Finding the biaxial strain in the (001) plane that gives W2Se3S (Pmn2_1) the wanted minimum direct gap

Our goal here: a minimum direct gap of 0.987 eV for W2Se3S (Pmn2_1), within 0.008 eV, by choosing the right biaxial strain in the (001) plane. All runs are done with PBE+D3(BJ) in GPAW 26.7.0. The available settings are -2.25, -1.5, -0.75 and 0 %. Nothing in between can be computed.

Starting at 0 %, we obtain 1.139 eV. The first run used the setting at one end of the range, and its result was already too high. That leaves only the settings on one side, so the next run uses -1.5 %, which gives 1.036 eV. Drawing a straight line through the last two results, the target lies near -2.21 %. The nearest available setting, -2.25 %, gives 0.983 eV. This is within the tolerance of the target, so the search stops here.